Which of the crystals of space group C2/m has the wanted formation energy

The task: among 11 crystals of space group C2/m, find a crystal with a formation energy of -0.53 eV/atom, within 0.06 eV/atom. SIESTA with PBE calculates one candidate after another. The following table shows the mean atomic mass, known in advance for every candidate.

| candidate | mean atomic mass (u) |
|---|---|
| CuAu2Sn3 | 136 |
| WN | 99 |
| Hf4ZnGa6Ag | 109 |
| Zr2V2ReW | 109 |
| CaLi4LaGe4 | 50 |
| Sc2Ga2SiO8 | 30 |
| CaHfPd4P4 | 77 |
| W2Mo | 155 |
| Mg2Sn3O5 | 48 |
| In2Ni3Bi2 | 118 |
| Rb2LuYMg8Sb8 | 80 |

To choose among the candidates, the search uses what earlier results show for crystals of space group C2/m, namely that a higher mean atomic mass mostly comes with a higher formation energy.

A first calculation for Sc2Ga2SiO8 yields -2.65 eV/atom. Too low, so we pick a crystal with a higher mean atomic mass, namely CuAu2Sn3 at 136 u. It yields -0.07 eV/atom. From a straight line through the last two results, the target corresponds to a mean atomic mass of about 117 u. Of the crystals left, In2Ni3Bi2 (118 u) fits best and returns 0.06 eV/atom. In2Ni3Bi2 does not follow the rule of thumb: its result lies further from the target, so more than the mean atomic mass matters. A lower mean atomic mass should bring the value down, so we try WN (99 u) and find -0.29 eV/atom. Joining the last two results by a straight line, we expect the target at a mean atomic mass of about 86 u. Rb2LuYMg8Sb8, at 80 u, lies nearest and gives -0.55 eV/atom. So the search ends here, with the crystal it looks for.